# Which of the crystals that contain aluminium has the wanted minimum direct gap

The question here is which of 12 crystals that contain aluminium has a minimum direct gap of 3.3 eV, within 0.1 eV. The minimum direct gap is calculated with rSCAN in VASP, one candidate at a time. The structures used here are not relaxed with the same method. They were relaxed earlier with PBEsol. Before the search, we already know the mean atomic mass of each candidate, as listed below.

| candidate | structure | mean atomic mass (u) |
|---|---|---|
| YSc2Al2N5 | R3m | 30.28 |
| InAlN2 | P3m1 | 42.45 |
| LiAlO2 | R-3m | 16.48 |
| AlIn3P4 | P3m1 | 61.92 |
| AlB3As4 | P-43m | 44.89 |
| Sc2AlGaO6 | P-6m2 | 28.26 |
| Al2In2Sb3P | Pmm2 | 84.98 |
| AlCuCl4 | P-42c | 38.72 |
| Al3Ga3InSb7 | Cm | 89.80 |
| AlIn5Sb6 | Cm | 110.97 |
| AlGa2SbP2 | Cm | 58.36 |
| LaAlO3 | cubic perovskite | 42.78 |

We rely on a trend seen in earlier results for crystals that contain aluminium. Those with a higher mean atomic mass mostly have a smaller minimum direct gap. Starting with Al3Ga3InSb7, we obtain 0.9 eV. Since the value falls short of the target, AlGa2SbP2 was taken next because of its lower mean atomic mass of 58.36 u. The result is 1.1 eV. Too low. Moving to a lower mean atomic mass, the search takes Sc2AlGaO6, at 28.26 u, which returns 4.0 eV. From a linear estimate based on the last two results, the target should lie at a mean atomic mass of roughly 35.53 u. We take AlCuCl4, whose mean atomic mass of 38.72 u is nearest, and get 3.2 eV. AlCuCl4 meets the target with 3.2 eV. The search took four runs.